## Reaching a target surface energy in AlAu2 (I4/mmm) by adjusting the thickness of a film with (001) faces

We seek the thickness of a film with (001) faces at which AlAu2 (I4/mmm) has a surface energy of 1.32 J/m², to within 0.01 J/m². The answer comes from PBEsol calculations run in VASP. Runs can be carried out at 4.4, 8.7, 13.1 and 17.4 Å, and at no other setting.

The initial run is made at 13.1 Å and gives 1.47 J/m². The target lies below this value. A second run at 4.4 Å is needed to see which way the value moves. It returns 1.33 J/m². This result is within the tolerance. No further run is needed.